The task is to find the biaxial strain in the (111) plane at which AlCoCu (half-Heusler) has a maximum atomic spin moment of 0.798 μB. A result within 0.005 μB counts. We use PBE in GPAW. The available settings are 0, +0.5, +1 and +1.5 %. No values in between can be computed here.

We start at 0 %. The result is 0.736 μB.

We started at the extreme setting. The value was too low. So we can only move in one direction, and +0.5 % comes next. It gives 0.757 μB.

Draw a straight line through the last two runs. It reaches the target at about +1.48 %. The nearest available setting is +1.5 %. It gives 0.831 μB.

A linear estimate from the last two runs puts the target near +1.05 %. We take the closest setting we have, +1 %. The result is 0.796 μB.

This is close enough to the target of 0.798 μB. We stop here.